Screening crystals that contain hafnium for a target Young's modulus

Which of 10 crystals that contain hafnium has a Young's modulus of 121.6 GPa, within 6.0 GPa? The Young's modulus is calculated for one candidate at a time, with PBEsol in VASP.

Earlier calculations give the volume per atom of each candidate. The table lists these values.

| candidate | structure | volume per atom (Å³) |
|---|---|---|
| Hf2PC | P-3m1 | 14.8 |
| Sr2HfSnO6 | P4/m | 13.4 |
| HfZnCu2 | Heusler | 14.1 |
| Sr2HfSnO6 | P4/mmm | 13.6 |
| ZrHfGeSnO8 | Pm | 11.7 |
| HfVFe2 | Heusler | 13.1 |
| HfMoSi | P3m1 | 17.3 |
| HfPt2TeSe5 | Cm | 23.2 |
| HfSnO4 | Cmmm | 12.3 |
| ZrHf2B6 | R-3m | 9.9 |

Among crystals that contain hafnium, a larger volume per atom mostly goes with a lower Young's modulus. This follows from earlier results and guides the search.

For Sr2HfSnO6 (P4/mmm), the first candidate, the calculated Young's modulus is 248.8 GPa. The value exceeds the target. HfMoSi, whose volume per atom is larger at 17.3 Å³, is calculated next. It gives 123.5 GPa. The value fits the target within the tolerance. The search ends after two runs.